This section seeks the biaxial strain in the (001) plane that brings the band gap of Zr3TiO8 (I-42m) to 5.34 eV within 0.02 eV, using a series of G0W0@r2SCAN calculations in VASP. Relaxation of the crystal structures was carried out in advance with HSE06. The set of settings at which calculations were possible is limited to -0.8, 0, +0.8 and +1.6 %.

The first calculation, at 0 %, gives 5.37 eV.
Being too high, the first value calls for a second run, since the appropriate direction cannot be inferred from one result. At -0.8 %, the value is 5.45 eV.
The previous step went in the wrong direction. The next run is therefore placed on the opposite side, at +1.6 %, and yields 5.17 eV.
The results at 0 % and +1.6 % lie on either side of the target, so the next run is placed between them, at +0.8 %. It gives 5.29 eV.
No available setting meets the target. The target of 5.34 eV lies between the results for the neighbouring settings 0 % and +0.8 %, yet neither result falls within the tolerance. The closer of the two is 0 %, with 5.37 eV. Linear interpolation between them reaches the target at approximately +0.30 %.